### How to pick, from crystals of space group Pmma, a crystal with a given band gap

The task is to pick out, from 11 crystals of space group Pmma, one that has a band gap of 2.838 eV within 0.100 eV. We calculate the band gap for a single candidate at a time with r2SCAN+rVV10, run in VASP. The table below lists the mean nearest-neighbour distance of all candidates, taken from calculations done earlier.

```
candidate	mean nearest-neighbour distance (Å)
GaBN2	1.543
SiGe	2.383
LaHfNO2	2.146
ScBN2	1.610
AlBN2	1.535
SnPbO2	2.234
Se	2.622
WMoSe4	2.530
ReSnS4	2.308
Te	3.084
Li2BiSbS4	2.674
```

Earlier results for crystals of space group Pmma show that those with a larger mean nearest-neighbour distance mostly have a smaller band gap, and we can use this to guide our choice.

A first calculation for LaHfNO2 gives 1.668 eV. This is too low, so we next try a crystal with a smaller mean nearest-neighbour distance: GaBN2, whose mean nearest-neighbour distance is 1.543 Å. It gives 2.601 eV. Since the result is too low, the next candidate should have a smaller mean nearest-neighbour distance. AlBN2, at 1.535 Å, gives 2.823 eV. That is close enough to 2.838 eV, which makes this crystal the one we wanted. We needed three runs to find it.